Screening crystals that contain platinum for a target maximum zone-centre phonon frequency without LO shift

Sought among 14 crystals that contain platinum: a maximum zone-centre phonon frequency without LO shift of 387 cm⁻¹, within 10 cm⁻¹. Candidates are calculated one at a time with PET-OMat-S in UPET 0.3.1. The candidates with their known mean atomic mass:

```
candidate    structure  mean atomic mass (u)
NiPt2Ru        Heusler                 137.5
Fe2CoPt            R3m                  91.4
K4PtMoF12         R-3m                  37.5
CuPtGe2           Pnnm                 101.0
Al3Co3CuPt        P4mm                  64.5
Fe2NiPt5        I4/mmm                 143.2
CoCuAgPt          Pmmm                 106.4
TaAlCoPt          P4mm                 115.5
AlNiPtAs        Pmn2_1                  88.9
PtSnO2            R-3m                  86.4
Ni6PdPt           Pmm2                  81.7
Co3PtRu2Si3       Amm2                  73.1
FeNiPdPt          P2/m                 104.0
Ni2Pt            P-3m1                 104.2
```

For crystals that contain platinum, earlier results link a higher mean atomic mass mostly to a lower maximum zone-centre phonon frequency without LO shift. The choice of candidates follows this. The first candidate, CoCuAgPt, gives 212 cm⁻¹. Since the result falls short, the next pick has a lower mean atomic mass: Al3Co3CuPt at 64.5 u, yielding 382 cm⁻¹. Close enough to 387 cm⁻¹, so this is the crystal sought.